It is to be found which of 10 crystals that contain yttrium reaches an elastic constant C12 of 107.15 GPa to within 3.00 GPa. For this, SevenNet-l3i5 calculations in SevenNet are run on one candidate at a time. For each candidate, the mean nearest-neighbour distance has been determined in earlier calculations. These values are collected in the table below.

\begin{tabular}{lrr}
\hline
candidate & structure & mean nearest-neighbour distance (Å) \\
\hline
YSc2InN4 & I4/mmm & 2.31 \\
Y2TiAlO6 & P4/mmm & 2.02 \\
Y4PN3 & Pm-3m & 2.57 \\
NaYGe2O6 & P4/mmm & 2.03 \\
YGaSi & P-62m & 2.65 \\
YSc2N3 & P-3m1 & 2.31 \\
Y3Al4GaO12 & R3 & 1.95 \\
Y2ScAlN4 & I4/mmm & 2.25 \\
YAlIn2O6 & R3 & 2.03 \\
Y2ScInN4 & R-3m & 2.37 \\
\hline
\end{tabular}

The selection is guided by a trend seen in earlier results for crystals that contain yttrium: where the mean nearest-neighbour distance is larger, the elastic constant C12 is mostly lower. A first calculation was made for Y3Al4GaO12, giving 157.27 GPa. The last result lies above the target, which points to a crystal with a larger mean nearest-neighbour distance. YSc2InN4, at 2.31 Å, produces 99.74 GPa. The linear estimate based on the last two results is a mean nearest-neighbour distance of about 2.26 Å. Since Y2ScAlN4, with 2.25 Å, comes nearest among the remaining candidates, it was chosen, and 105.11 GPa was found. The target of 107.15 GPa is met by this crystal, so the search is ended here.